## Tuning the lattice parameter a of MgMn3Cd2Te6 (P4/mmm) by pressure

The aim was to find the pressure at which MgMn3Cd2Te6 (P4/mmm) attained a lattice parameter a of 4.0388 Å within 0.0030 Å. Calculations were performed with PBEsol in GPAW 26.7.0. Only the settings 0, 1, 2 and 3 GPa were available for the calculations.

The first run, at 0 GPa, gave 4.1053 Å. The value obtained so far was too high. Since pressure usually shortens the lattice parameters, the search moved to 2 GPa, which gave 4.0592 Å. A linear estimate based on the last two runs gave about 2.9 GPa, and the next calculation was made at the nearest setting, 3 GPa. It gave 4.0388 Å. With this value within the tolerance, the search ended.